Which of these 10 crystals of three elements has a shear modulus of 60.13 GPa, within 3.00 GPa? We find out by calculating one candidate after another with PBEsol in GPAW.

Known mean nearest-neighbour distances of the candidates, from earlier calculations:

| candidate | structure | mean nearest-neighbour distance (Å) |
|---|---|---|
| In3Sb2As | Imm2 | 2.69 |
| Al2RhRu | Heusler | 2.58 |
| VIrSi | half-Heusler | 2.47 |
| SnSiO4 | I4_1md | 1.82 |
| ZnSiN2 | P3m1 | 1.78 |
| ZrSn3C4 | P-43m | 2.18 |
| KIrS2 | P-3m1 | 2.58 |
| Ca3SeO2 | P-3m1 | 2.53 |
| K3Cu3Sb2 | R-3m | 2.90 |
| TiFeTe | half-Heusler | 2.52 |

The choice is guided by earlier results for crystals of three elements, in which a larger mean nearest-neighbour distance mostly meant a lower shear modulus.

ZnSiN2 first. Its shear modulus is 94.54 GPa. Too high, so we go to a larger mean nearest-neighbour distance: ZrSn3C4 (2.18 Å), which gives 61.91 GPa. That settles it. This crystal is the one looked for.